The strain along [1-100] under uniaxial stress that brings Zn3Se2S (P3m1) to a chosen volume per atom

The goal is to find the strain along [1-100] under uniaxial stress at which the volume per atom of Zn3Se2S (P3m1) comes to 21.307 Å³, give or take 0.009 Å³. The tool for this is PBEsol, run in GPAW. Runs were possible at a fixed set of values, namely -0.5, 0, +0.5 and +1 %.

The search begins at 0 %, which gives 21.246 Å³. A known effect guides the next step: stretching a crystal usually gives it more volume. The value so far is too low. So the search moves to +0.5 %. That run gives 21.289 Å³. That was the right direction, just too short a step. So we push on to +1 %. The result is 21.332 Å³. The target of 21.307 Å³ sits between two neighbouring settings, +0.5 % and +1 %. Both results stay outside the tolerance. So the search ends without a hit. The closest result belongs to +0.5 %: 21.289 Å³. A straight line between the two points meets the target at about +0.71 %.